### Selecting a crystal with a set elastic constant C11 from crystals that contain calcium

Among 11 crystals that contain calcium, the workflow seeks one with an elastic constant C11 within 4.0 GPa of 29.1 GPa, calculating the elastic constant C11 with PBE in VASP for one candidate at a time.

Earlier calculations give the mean nearest-neighbour distance of each candidate:

```
candidate,mean nearest-neighbour distance (Å)
Cs5Ca2As3 (I4/mmm),3.5091
Ca2NF (P-3m1),2.4632
CaMg2Sb2 (P-3m1),2.9507
Ca4BiAsO (I4mm),2.6411
Ca2HN (P-3m1),2.4770
Ca3SnO (Pm-3m),2.6251
CaTe (rock salt),3.1995
CaB6 (Pm-3m),1.8693
NaCaLaBr6 (P312),2.9571
SrCa3S (Pm-3m),3.0986
CaHg (CsCl type),3.2923
```

For crystals that contain calcium, the elastic constant C11 is mostly lower where the mean nearest-neighbour distance is larger, according to earlier results. The next candidate is chosen on this basis.

CaTe comes first and gives 83.7 GPa.

Since the value is too high, the next candidate is Cs5Ca2As3, whose mean nearest-neighbour distance is larger (3.5091 Å). Result: 31.9 GPa.

With this crystal the target 29.1 GPa is met, and the search ends after two runs.